## Locating a target Fermi velocity among crystals of the NiAs type

Suppose we need a crystal with a Fermi velocity of 6.35 ×10⁵ m/s, within 0.20 ×10⁵ m/s, from a set of 12 crystals of the NiAs type. Calculations with TPSS in VASP are done for one candidate after another.

The table below lists the mean nearest-neighbour distance of each candidate, taken from earlier calculations.

\begin{tabular}{lr}
\hline
candidate & mean nearest-neighbour distance (Å) \\
\hline
NbN & 2.2543 \\
AlSb & 2.8628 \\
NiSe & 2.4908 \\
GaP & 2.5778 \\
NbC & 2.2965 \\
BiSb & 3.1994 \\
NbAs & 2.6395 \\
LiBi & 2.7953 \\
CoS & 2.3146 \\
TaS & 2.5251 \\
AgPt & 2.7860 \\
NiS & 2.3696 \\
\hline
\end{tabular}

For crystals of the NiAs type, a larger mean nearest-neighbour distance mostly goes with a higher Fermi velocity, as earlier results show. We use this to choose among the candidates.

The search opens with BiSb, whose Fermi velocity is 6.58 ×10⁵ m/s.

Being above the target, this points to a smaller mean nearest-neighbour distance, so we try AlSb at 2.8628 Å. It yields 7.30 ×10⁵ m/s.

Against expectation, AlSb moved away from the target, a reminder that the mean nearest-neighbour distance is only a rough guide. Being above the target, this points to a smaller mean nearest-neighbour distance, so we try LiBi at 2.7953 Å. It yields 6.33 ×10⁵ m/s.

It matches the target of 6.35 ×10⁵ m/s, and the search stops with this crystal.